The question is which of 12 crystals that contain sulfur has a density of 2.34 g/cm³, within 0.20 g/cm³. The density is calculated with MACE-MPA-0 in MACE 0.3.16, for one candidate at a time.

For each candidate, the known mean atomic mass is listed below.

```
candidate   structure  mean atomic mass (u)
Zn2BeSeS2        P3m1                  47.1
Ba4Cu2S3O3         Cm                  68.4
LiNbSO           Pmm2                  37.0
Sr4SeS3         Pm-3m                  65.7
HgPbSeS        P4/mmm                 129.7
IrS2           rutile                  85.4
Mg2SO           I-42d                  24.2
V2NiS4           C2/m                  41.3
Be3HgSeS3        P3m1                  50.3
In3Te2S        I4/mmm                 105.3
Zn6TeSe4S        P3m1                  72.3
NbTeS           F-43m                  84.2
```

Earlier work on crystals that contain sulfur gives a rule. A higher mean atomic mass mostly means a higher density. The search follows this rule. First, In3Te2S is calculated. The result is 6.02 g/cm³. Since this is too high, V2NiS4 is chosen next. Its mean atomic mass, 41.3 u, is lower. It gives 4.62 g/cm³. The value is too high. So the search moves to a lower mean atomic mass. The next candidate is Mg2SO (24.2 u), which gives 2.29 g/cm³. The value is close enough to 2.34 g/cm³. This crystal is therefore the answer.